The question is which of 9 crystals of space group P3m1 has a density of 5.45 g/cm³, within 0.10 g/cm³. The density is calculated with r2SCAN+rVV10 in VASP 6.6.1, one candidate at a time. The following table lists the candidates with their previously known mean atomic masses.

| candidate | mean atomic mass (u) |
|---|---|
| Ag2PbAsI | 125.0 |
| TaMoTeSe3 | 106.9 |
| Ga2PN | 46.1 |
| Ag2PbPI | 116.2 |
| Ag2PbSbI | 134.3 |
| ZrGaIn7Se7 | 94.8 |
| W2Se3S | 106.1 |
| SnPb | 163.0 |
| ScAlInN3 | 38.1 |

For crystals of space group P3m1, earlier calculations indicate that the density is mostly higher where the mean atomic mass is higher. The search made use of this. The search begins with TaMoTeSe3, which gives 7.81 g/cm³. As the value is above the target, Ga2PN is chosen next for its lower mean atomic mass of 46.1 u, and it gives 4.95 g/cm³. Too low a value calls for a higher mean atomic mass, so ZrGaIn7Se7, with 94.8 u, follows and gives 5.52 g/cm³. Its result meets the target of 5.45 g/cm³ within the tolerance, which identifies it as the crystal sought.